Which of 9 films that contain titanium has a density of states near the Fermi level of 0.754 states/eV per atom, within 0.020 states/eV per atom? The density of states near the Fermi level is calculated with r2SCAN+rVV10 in the unnamed code, one candidate at a time.

Table: mean nearest-neighbour distance of each candidate, from earlier calculations.

```
candidate           crystal structure    film  mean nearest-neighbour distance (Å)
Ti3Al2Mo(11-20)                 P-3m1   8.9 Å                                2.671
Ti2CoNi2Si4(11-20)               P3m1   7.7 Å                                2.295
ZrTi5N6(100)                     C2/m   6.4 Å                                2.091
HfTiSi2Ge2(110)                  F222   8.6 Å                                2.533
Ti2BC(100)                     P2_1/m  13.1 Å                                2.011
Ti2In5(100)                    P4/mbm  14.9 Å                                2.912
ZrHfTiN3(010)                    Imm2   6.7 Å                                2.152
TiSi(100)                        Cmmm   5.4 Å                                2.654
Hf2TiC3(110)                   I4/mmm   9.1 Å                                2.197
```

The mean nearest-neighbour distance serves as a guide here, since earlier results for films that contain titanium show that a larger mean nearest-neighbour distance mostly comes with a higher density of states near the Fermi level.

First run: Ti2In5(100), giving 0.815 states/eV per atom.

The result is above the target. We move to a smaller mean nearest-neighbour distance and take Ti3Al2Mo(11-20) (2.671 Å), which gives 0.901 states/eV per atom.

With Ti3Al2Mo(11-20) the result moved the wrong way, which shows that the mean nearest-neighbour distance does not account for everything. Since that is too high, HfTiSi2Ge2(110), with a smaller mean nearest-neighbour distance of 2.533 Å, is next. Result: 0.533 states/eV per atom.

Linear estimate: mean nearest-neighbour distance ≈ 2.616 Å. Closest remaining candidate: TiSi(100), at 2.654 Å. Result: 0.755 states/eV per atom.

It meets the target 0.754 states/eV per atom, and the search ends with this crystal.